Among 14 crystals of three elements, the search looks for one whose transverse speed of sound comes to 2.12 km/s, give or take 0.10 km/s, calculating candidates one by one with PBE in GPAW.

For every candidate, the mean atomic mass is known in advance and given in the following table.

```
candidate         structure  mean atomic mass (u)
LiAgCl2              P4/mmm                 46.43
In2AsP                 P3m1                 83.88
PbZrO3     cubic perovskite                 69.28
AlGa2As3               P3m1                 65.20
WSBr                  F-43m                 98.60
Cu2PdPt                C2/m                107.15
LiMg2Ga             Heusler                 31.32
TiFeP          half-Heusler                 44.90
CsInI2                P-3m1                125.38
YGaN2                 P-4m2                 46.66
B3SbAs2                Imm2                 50.67
FeCoB2                 Amm2                 34.10
Co3PbC                Pm-3m                 79.20
Al3AsP2               I-4m2                 36.30
```

Among crystals of three elements, the mean atomic mass and the transverse speed of sound tend to move in opposite directions in earlier results, so a higher mean atomic mass points to a lower transverse speed of sound. This helps decide where to look.

For Co3PbC, the first crystal tried, the result is 2.63 km/s.

The value lies above the target. A higher mean atomic mass is needed, and WSBr, with 98.60 u, gives 2.14 km/s.

With that, the target of 2.12 km/s is met within the tolerance, and the search has found its crystal after two runs.